We look for the biaxial strain in the (010) plane at which MgCdF4 (Cmmm) has a minimum direct gap of 4.39 eV, within 0.02 eV. All runs use LDA in SIESTA. The available settings are limited to -3, -1.5, 0, +1.5 and +3 %.

The first result, at 0 %, is 4.30 eV.

This falls short of the target. To learn the direction, we run at -1.5 % and get 4.39 eV. That lies within tolerance of the target of 4.39 eV. The search ends after two runs.